**Searching crystals of space group Cmce for a wanted volume per atom**

The goal here is to find, among 10 crystals of space group Cmce, one with a volume per atom of 11.7 Å³, within 0.7 Å³. Candidates were calculated one after another with PBEsol in the unnamed plane-wave code. For each candidate the mean atomic mass is already known. It is listed here.

```
candidate,mean atomic mass (u)
CoGe2,68
Cd,112
Ga,70
Cs,133
La2CuO4,58
N,14
Cu,64
B,11
As,75
H,1
```

Among crystals of space group Cmce, a higher mean atomic mass has mostly gone with a larger volume per atom in earlier results, and the search uses this.

A first calculation for CoGe2 yields a volume per atom of 14.0 Å³. Too high, so we looked for a lower mean atomic mass. The choice is Cu, whose mean atomic mass is 64 u, and the result is 11.9 Å³. This crystal meets the target of 11.7 Å³ and is the one we wanted. The search took two runs.